The question is this. At which share of Cd replaced by Hg does the lattice parameter a of CdO (rock salt) reach 4.780 Å, within 0.007 Å? Calculations with HSE06 in the unnamed plane-wave code will answer it. Calculations are available only at the following settings: 0, 25, 50, 75 and 100 %.

At 75 %, the starting point, the value is 4.815 Å.

The result lies too high. A single run cannot tell us the direction. A second run at 100 % gives 4.847 Å.

A linear estimate from the last two results points to about 48 %. We take the closest setting, 50 %, and obtain 4.782 Å.

The target is reached at 50 %, with 4.782 Å. In total, three runs were needed.

All runs are collected in the following table. They appear in the order of calculation.

| share replaced (%) | a (Å) |
|---|---|
| 75 | 4.815 |
| 100 | 4.847 |
| 50 | 4.782 |